You wanted to know at which pressure Ag3Au7Sn2Bi3 (P3m1) has a density of 12.686 g/cm³, to within 0.040 g/cm³. I ran PBE in GPAW at several settings to find out. For the setting itself, the options are limited to 0, 1.5, 3, 4.5 and 6 GPa.

At 0 GPa, the first result was 11.938 g/cm³. With the current value too low, and given that pressure raises the density, the sensible next step was 1.5 GPa. It produced 12.180 g/cm³. Drawing a straight line through the last two results puts the target near 4.6 GPa, so I went to the closest setting, 4.5 GPa, and got 12.606 g/cm³. Right direction, not far enough. Going on to 6 GPa gave 12.796 g/cm³. Neither of the adjacent settings 4.5 GPa and 6 GPa gets within the tolerance, although 12.686 g/cm³ lies between what they give. The best of them is 4.5 GPa, with 12.606 g/cm³. By linear interpolation the target would be reached at about 5.1 GPa, which is not one of the available settings.